## Finding a target work function among films with (110) faces that contain platinum

A work function of 4.3 eV, within 0.1 eV, is looked for among 16 films with (110) faces that contain platinum. Candidates are calculated singly with PBEsol in VASP. Values of mean nearest-neighbour distance, known for each candidate from previous calculations, are summarised in the following table.

```json
[
  {"candidate": "ZnCdPt2(110)", "crystal structure": "P4/mmm", "film": "8.2 Å", "mean nearest-neighbour distance (Å)": 2.644},
  {"candidate": "In4AuPt(110)", "crystal structure": "–", "film": "9 Å, Pt at the surface", "mean nearest-neighbour distance (Å)": 2.735},
  {"candidate": "FePt2Mo(110)", "crystal structure": "P4/mmm", "film": "3.8 Å", "mean nearest-neighbour distance (Å)": 2.528},
  {"candidate": "AlGaPt(110)", "crystal structure": "–", "film": "8 Å, Ga at the surface", "mean nearest-neighbour distance (Å)": 2.503},
  {"candidate": "Fe2NiPt(110)", "crystal structure": "Pmmm", "film": "8.5 Å", "mean nearest-neighbour distance (Å)": 2.470},
  {"candidate": "CoNi2Pt3(110)", "crystal structure": "P4/mmm", "film": "7.5 Å", "mean nearest-neighbour distance (Å)": 2.540},
  {"candidate": "HgPtSn(110)", "crystal structure": "half-Heusler", "film": "4.5 Å", "mean nearest-neighbour distance (Å)": 2.725},
  {"candidate": "LiMgPtSn(110)", "crystal structure": "F-43m", "film": "6.8 Å", "mean nearest-neighbour distance (Å)": 2.701},
  {"candidate": "SrPdPtAs2(110)", "crystal structure": "P4/nmm", "film": "4.4 Å", "mean nearest-neighbour distance (Å)": 2.591},
  {"candidate": "Al4CuPt(110)", "crystal structure": "Cmme", "film": "4.4 Å", "mean nearest-neighbour distance (Å)": 2.524},
  {"candidate": "Al2Ni3Pt(110)", "crystal structure": "–", "film": "12 Å, Pt at the surface", "mean nearest-neighbour distance (Å)": 2.432},
  {"candidate": "ZnCuPt2(110)", "crystal structure": "Heusler", "film": "6.4 Å", "mean nearest-neighbour distance (Å)": 2.566},
  {"candidate": "Co3Pt2Si(110)", "crystal structure": "–", "film": "11 Å, Si at the surface", "mean nearest-neighbour distance (Å)": 2.498},
  {"candidate": "In2Pt(110)", "crystal structure": "antifluorite", "film": "4.5 Å", "mean nearest-neighbour distance (Å)": 2.725},
  {"candidate": "YCdPt(110)", "crystal structure": "I4mm", "film": "7.8 Å", "mean nearest-neighbour distance (Å)": 2.848},
  {"candidate": "Co2CuPt(110)", "crystal structure": "Pmmm", "film": "4.2 Å", "mean nearest-neighbour distance (Å)": 2.450}
]
```

The candidates were chosen with the help of a trend seen in earlier results for films with (110) faces that contain platinum: where the mean nearest-neighbour distance is larger, the work function is mostly smaller. First, Fe2NiPt(110) is tried, giving 5.1 eV. With the result above the target, ZnCdPt2(110) is calculated next, as its mean nearest-neighbour distance of 2.644 Å is larger. This yields 4.7 eV. Fitting a straight line to the last two results gives a mean nearest-neighbour distance of about 2.818 Å. So YCdPt(110) is next, at 2.848 Å. Its result is 3.9 eV. The linear estimate from the last two results is a mean nearest-neighbour distance of about 2.746 Å. The remaining candidate nearest to that is In4AuPt(110), at 2.735 Å, and it gave 4.3 eV. This crystal matches the target of 4.3 eV within the tolerance and is taken as the result of the search.